**Target volume per atom for LaAlO3 (cubic perovskite) and the biaxial strain in the (111) plane that gets there**

Runs with PBE in Quantum ESPRESSO are used to pin down the biaxial strain in the (111) plane at which the volume per atom of LaAlO3 (cubic perovskite) equals 11.37 Å³, to within 0.04 Å³. Runs can only be done at 0, +1.5, +3 and +4.5 %. Nothing in between is available.

Starting at 0 %, the result is 11.12 Å³. +1.5 % was chosen next because stretching a crystal usually gives it more volume and the last value was too low. It comes out at 11.38 Å³. Inside the tolerance, so no further runs are needed. Two runs in all. Between the runs, an interpolation puts the exact value of 11.37 Å³ at about +1.44 %.